We look for the biaxial strain in the (0001) plane at which CaMg2Bi2 (P-3m1) has a mean nearest-neighbour distance of 3.0153 Å. A difference of 0.0020 Å is allowed. The runs use r2SCAN in VASP. The choice is limited to -0.5, 0, +0.5 and +1 %. A run at a setting in between is not possible.

The first run, at 0 %, gives 2.9959 Å.
With the value too low, and knowing that stretching a crystal usually moves its atoms apart, we choose +1 %. This run gives 3.0161 Å.
The result lies within the tolerance of the target value. We stop.
Between the runs, the exact value 3.0153 Å lies at about +0.960 %.